At what pressure does the mean nearest-neighbour distance of AlGa3P4 (Amm2) reach 2.3228 Å, to within 0.0020 Å? We answer this with calculations using rSCAN in GPAW 26.7.0. Only the settings 0, 1.5, 3, 4.5 and 6 GPa are open to calculation, and no values in between can be tried.

The search opens with a run at 0 GPa, which gives 2.3684 Å. So far the value is too high. Physics gives a clear hint here: pressure usually brings the atoms closer together. Following that hint, we move to 3 GPa and obtain 2.3442 Å. The last two points, joined by a straight line, reach the target at about 5.7 GPa. At 6 GPa, the nearest setting, the result is 2.3230 Å. This result lies within the tolerance, which completes the search.

To keep track of the procedure, the table below shows every run in turn, from the first to the last.

| pressure (GPa) | mean nearest-neighbour distance (Å) |
|---|---|
| 0 | 2.3684 |
| 3 | 2.3442 |
| 6 | 2.3230 |